## Screening of crystals that contain aluminium for a target transverse speed of sound

Among 12 crystals that contain aluminium, a crystal with a transverse speed of sound of 3.09 km/s within 0.10 km/s is sought. The transverse speed of sound is calculated for one candidate at a time, with PET-MAD-S 1.6 in UPET. Listed below is the mean nearest-neighbour distance of every candidate, as known from earlier calculations.

| candidate | structure | mean nearest-neighbour distance (Å) |
|---|---|---|
| AlCuPt2 | I-4m2 | 2.6401 |
| AlInBSb3 | Cm | 2.4488 |
| Al4GaN5 | R-3m | 2.0294 |
| ScAl2GaN4 | P3m1 | 1.9246 |
| Al3AsP2 | P3m1 | 2.3848 |
| Al2Ga2P3N | Cm | 2.1157 |
| Al2Ga3InN6 | P31m | 1.9301 |
| AlN | wurtzite | 1.8881 |
| YScAl4N6 | Pm | 1.9811 |
| AlInBAs3 | Cm | 2.2507 |
| AlInBP3 | Cm | 2.1552 |
| Al3Ga2InAs3P3 | Cm | 2.4026 |

For crystals that contain aluminium, earlier results indicate that the transverse speed of sound is mostly lower where the mean nearest-neighbour distance is larger. Candidates are chosen accordingly. The transverse speed of sound of YScAl4N6, taken first, comes out as 4.73 km/s. A larger mean nearest-neighbour distance is sought because the last value is too high. The candidate AlInBAs3 (2.2507 Å) is taken and gives 3.06 km/s. The crystal sought is thereby found, and no further candidates are examined.